**Control of minimum direct gap in PaRbF6 (Cmme) by pressure**

We determine, with r2SCAN calculations in VASP, the pressure that brings the minimum direct gap of PaRbF6 (Cmme) to 4.604 eV within 0.006 eV. Structural relaxation was done separately, with r2SCAN+D3(BJ), before these calculations. The available settings are limited to 0, 2.5, 5 and 7.5 GPa.

A first calculation at 0 GPa gives 4.619 eV. The value from the first run, at the end of the range, is too high. The search therefore continues on the one remaining side with 5 GPa, which yields 4.537 eV. The target lies between the results at 0 GPa and 5 GPa, so the next run is at 2.5 GPa, between the two. It gives 4.604 eV. With this result inside the tolerance, the search is complete after three runs.